The density of HfN (rock salt) is to be brought to 13.48 g/cm³, within 0.05 g/cm³, by choosing the biaxial strain in the (001) plane. Calculations use PET-OMat-S in UPET 0.3.1. Only the settings -2.4, -1.2, 0, +1.2 and +2.4 % are available for calculation.

The search starts at 0 %, which gives 13.72 g/cm³. The search has so far given a value that is too high. We used the fact that stretching a crystal usually lowers its density to choose the next setting. That setting is +2.4 %. The result is 13.22 g/cm³.

A linear estimate from the last two runs places the target near +1.2 %. The run at +1.2 %, the nearest available setting, gives 13.47 g/cm³. This result matches the target of 13.48 g/cm³ within the tolerance. The search ends here, after three runs.